We look for the pressure that brings the Fermi velocity of VGeSnC (R3m) to 5.423 ×10⁵ m/s, allowing a tolerance of 0.020 ×10⁵ m/s. The calculations use LDA in SIESTA. Calculations are available only at 0, 2, 4 and 8 GPa, so the answer has to be one of these settings.

A first calculation at 0 GPa yields 5.060 ×10⁵ m/s.

4 GPa comes next, because the first run sat at an extreme of the range and fell short. It gives 5.250 ×10⁵ m/s.

The linear estimate from the last two runs is about 7.6 GPa. The nearest setting we can use is 8 GPa, giving 5.429 ×10⁵ m/s.

We have thus reached 5.423 ×10⁵ m/s within the tolerance, and the search finishes here.